Using SIESTA with BLYP+D3(BJ), runs at several values of the thickness of a film with (110) faces are made until the mean nearest-neighbour distance of CdSe (zinc blende) is within 0.0007 Å of 2.6230 Å. Runs are available only at the following settings: 4.3, 8.6, 12.9 and 17.2 Å.

The search starts at 8.6 Å, which gives 2.6345 Å. That is too high. One run does not show which way to go, so a second run follows at 12.9 Å. It gives 2.6347 Å. The result got further from the target, so the next try is at 4.3 Å, on the other side, with a result of 2.6228 Å. That is within the tolerance, so the search ends here.